Volume per atom of TiTaNb2N4 (P4/mmm) as a function of pressure

The pressure is sought at which TiTaNb2N4 (P4/mmm) has a volume per atom of 10.53 Å³, with a tolerance of 0.01 Å³. Calculations with PET-OMat-S in UPET decide the question. The set of permitted settings is restricted to 0, 1.5, 3, 4.5 and 6 GPa.

Run 1: at 0 GPa, result 10.68 Å³. The setting 1.5 GPa is chosen next, since the value so far is too high and pressure lowers the volume per atom. The calculation at 1.5 GPa gives 10.63 Å³. A straight line through the two most recent runs puts the target at roughly 4.5 GPa. The next run uses 4.5 GPa, the closest possible setting, and yields 10.53 Å³. The result lies within the tolerance, so the search ends here.

Every run from the preceding description appears in the table below, in sequence.

| pressure (GPa) | volume per atom (Å³) |
|---|---|
| 0 | 10.68 |
| 1.5 | 10.63 |
| 4.5 | 10.53 |